**Screening films with (10-10) faces for a target surface energy**

The question is which of 12 films with (10-10) faces reaches a surface energy of 2.308 J/m², within 0.090 J/m². We answer it by calculating one candidate after the other with PET-OMat-S in UPET. We start from values of mean nearest-neighbour distance that were already calculated for every candidate:

```
candidate          crystal structure    film  mean nearest-neighbour distance (Å)
NiPd5(10-10)                   P-3m1   9.6 Å                                2.632
InP(10-10)                 NiAs type   6.7 Å                                2.750
CoRh(10-10)                NiAs type   9.1 Å                                2.512
NiCuSb2(10-10)                 P-3m1   7.0 Å                                2.514
PtTe(10-10)                NiAs type   3.7 Å                                2.754
BeO(10-10)                  wurtzite   4.7 Å                                1.515
CoPt(10-10)                     R-3m   6.2 Å                                2.508
HfTa2C3(10-10)                 P-3m1   5.5 Å                                2.040
AuPt(10-10)                     R-3m   5.7 Å                                2.726
ZnS(10-10)                    P6_3mc  11.1 Å                                2.269
PtTe2(10-10)               CdI2 type  14.0 Å                                2.683
TiNbAl2Ru4(10-10)               R-3m   6.2 Å                                2.533
```

Among films with (10-10) faces, a larger mean nearest-neighbour distance has mostly gone together with a lower surface energy in earlier results, and this guides our choice.

1. First we calculate TiNbAl2Ru4(10-10) and find 2.673 J/m².
2. The value lies above the target. Moving to a larger mean nearest-neighbour distance, we calculate PtTe2(10-10), whose mean nearest-neighbour distance is 2.683 Å, and get 0.557 J/m².
3. This is too low, so we turn to a crystal with a smaller mean nearest-neighbour distance: NiPd5(10-10), whose mean nearest-neighbour distance is 2.632 Å. It gives 1.498 J/m².

With three runs completed, the search has found nothing, and it is worth seeing why it stops. The rule guiding the search, applied to the results so far, calls for a mean nearest-neighbour distance between 2.533 Å and 2.632 Å when aiming at 2.308 J/m². No untried candidate falls between those values. The closest we came was 2.673 J/m², for TiNbAl2Ru4(10-10).